The task is to pick, from 11 crystals that contain niobium, the one whose density of states near the Fermi level is 0.47 states/eV per atom within 0.02 states/eV per atom. We work through the candidates one by one, using TPSS in VASP 6.6.1. The structures used here were relaxed beforehand with r2SCAN, another method. Before starting, it helps to list what we already know: the mean atomic mass of every candidate.

| candidate | mean atomic mass (u) |
|---|---|
| NbMo (R-3m) | 94 |
| NbMo (CsCl type) | 94 |
| TaNbMoC3 (P3m1) | 68 |
| Nb2PtW (Amm2) | 141 |
| NbNCl (Pmn2_1) | 47 |
| Nb2GeAs (P6_3/mmc) | 83 |
| Ta2Nb3As5 (C2/m) | 102 |
| Nb3Ge (Pm-3n) | 88 |
| NbRh (Pmma) | 98 |
| TaNbAs2 (R-3m) | 106 |
| NbBrN (Pmn2_1) | 62 |

For crystals that contain niobium, earlier results suggest that a higher mean atomic mass usually goes with a higher density of states near the Fermi level. This helps us decide which candidate to try.

First up is NbBrN, for which we obtain 0.44 states/eV per atom. The result is below the target. Following the rule of thumb, we move to a higher mean atomic mass and choose TaNbMoC3 (68 u), which gives 0.47 states/eV per atom. We are now close enough to the target of 0.47 states/eV per atom, and this crystal is the one we wanted.